Which share of In replaced by Ga gives Sc2AlInN4 (P2/m) a lattice parameter c of 5.34 Å, within 0.01 Å, is determined here by calculations with r2SCAN in VASP 6.6.1. Runs could be performed at 0, 33.3, 66.7 and 100 % and at no other settings.

The first run, at 0 %, gives 5.49 Å. With the first run placed at the extreme end of the range and its result too high, the search could only move in one direction. 33.3 % was therefore tried next, giving 5.44 Å.

By a linear estimate from the last two runs, the target lies at about 100 %. At 100 %, the nearest setting available, the value is 5.34 Å. The result falls within the tolerance, which concluded the search.